The question is at which pressure the transverse speed of sound of NbFeSb (half-Heusler) reaches 3.30 km/s, within 0.01 km/s. I answered it with calculations using PBEsol in VASP. As for the grid, it covers 0, 3, 6 and 12 GPa and nothing in between, since no other settings could be run.

First try: 0 GPa, which gives 3.15 km/s.

With the first run at the end of the range already too low, the search could only move one way. Running 3 GPa gave 3.19 km/s.

Linearly, the last two runs point to about 11.2 GPa. I used 12 GPa, the nearest setting, and got 3.30 km/s.

That is within tolerance of the target, so the search stops here.